Finding a crystal with the right band gap among crystals of four elements

The question here is which of 9 crystals of four elements has a band gap of 1.6 eV, within 0.1 eV. We calculate the band gap one candidate at a time with GLLB-SC in GPAW 26.7.0. The crystal structures were relaxed beforehand with PBE, and these calculations start from those structures.

To guide the choice we have the mean atomic mass for all candidates, as listed here.

| candidate | structure | mean atomic mass (u) |
|---|---|---|
| ScSnSe2I | I-4m2 | 89.7 |
| Zr2HfTiO8 | Amm2 | 44.7 |
| Al4SbAsP2 | Cm | 45.8 |
| Zn3Be2Te3Se2 | R3m | 75.5 |
| KLi2PS4 | I-42m | 26.5 |
| Zn5Te2Se2S | Cm | 77.2 |
| ScAl2BiO6 | R3 | 40.4 |
| ScNbN2O | Cmmm | 36.4 |
| Y6ScGaN8 | C2/m | 47.5 |

Among crystals of four elements, earlier results show that a higher mean atomic mass mostly comes with a smaller band gap. This guides which candidate we try next.

We begin with ScNbN2O. The calculation gives 2.6 eV.

The result exceeds the target, so a higher mean atomic mass is needed. Al4SbAsP2 has 45.8 u and gives 1.6 eV.

This is the one, so we stop the search here.